Search over biaxial strain in the (0001) plane for ScAlGaInO6 (R3). Target density: 5.332 g/cm³ ± 0.020 g/cm³. Method PBE, program VASP 6.6.1. Only -3, -1.5, 0, +1.5 and +3 % are open for calculation.

Starting at +3 %: 5.219 g/cm³. Current result: too low. Because stretching a crystal usually lowers its density, 0 % is the setting to try next. The run gives 5.420 g/cm³. The last two runs put the target at about +1.3 % on a straight line. The closest setting, +1.5 %, gives 5.319 g/cm³. Close enough to the target of 5.332 g/cm³. Search finished.